This part concerns MgO (rock salt). Using PBEsol calculations in VASP, I search for the biaxial strain in the (111) plane at which its volume per atom is 9.156 Å³, give or take 0.030 Å³. For this question I am limited to the settings -3.6, -2.4, -1.2 and 0 %, and I cannot place runs between them.

My first calculation was at −2.4 %. The result is 8.960 Å³. The value so far was too low. Since stretching a crystal usually gives it more volume, I moved to 0 %, on the side this points to, and obtained 9.326 Å³.

The linear estimate from the last two runs is about −1.1 %. At −1.2 %, the nearest setting I can use, the result is 9.142 Å³. That is close enough to the target of 9.156 Å³, and the search ends here.